Which of the films that contain gallium comes closest to the wanted ionisation energy

Which of 12 films that contain gallium has an ionisation energy of 4.92 eV, within 0.03 eV? To find out, we calculate the ionisation energy for one candidate after another with LDA in GPAW. Before these calculations, all structures were relaxed with PBEsol. From previous calculations we already know the band gap of each candidate. These values are listed here.

```
candidate              crystal structure                    film  band gap (eV)
Al2Ga2In2As3P3(10-10)                  –   7 Å, P at the surface           1.17
Ga2O3(0001)                         R-3c                   4.5 Å           2.42
GaN(11-20)                          R-3m                   9.4 Å           0.54
Al3GaIn2N6(10-10)                      –  9 Å, In at the surface           1.19
GaInSbP(11-20)                       R3m                   4.2 Å           1.33
Ga2HgSe2(010)                       C2/m                   5.6 Å           0.60
GaAlSb2(11-20)                       R3m                   8.7 Å           0.65
Al2GaP2N(100)                       Imm2                   3.6 Å           1.19
Ga3InSb2AsP(010)                      Cm                   8.4 Å           0.90
Ga2SbP(11-20)                       P3m1                   8.1 Å           1.00
Ga5As3P2(100)                       Imm2                   7.9 Å           0.99
GaInP2(11-20)                        R3m                   7.9 Å           0.92
```

Earlier results for films that contain gallium show that those with a larger band gap mostly have a higher ionisation energy, and this guides which candidate to try next.

1. The search begins with GaN(11-20), at 4.62 eV.
2. Because the result is too low, we choose Ga3InSb2AsP(010) next, whose band gap of 0.90 eV is larger. Its value is 4.93 eV.

This is the crystal we were looking for, so the search ends here, after two runs.